### Dependence of the mean nearest-neighbour distance of ZrTiSe4 (single layer) on biaxial strain in its plane

For ZrTiSe4 (single layer), the biaxial strain in its plane was sought at which the mean nearest-neighbour distance equalled 2.587 Å to within 0.001 Å. The mean nearest-neighbour distance was calculated with GFN1-xTB using tblite. Runs were possible only at the following settings: -1, 0, +1 and +2 %.

The search began at 0 %, where the result was 2.571 Å.

The current value was too low, and because stretching a crystal usually moves its atoms apart, the search turned to the side this implied. At +2 % the result was 2.587 Å.

This value satisfied the tolerance set for the target, and the search finished after two runs in total.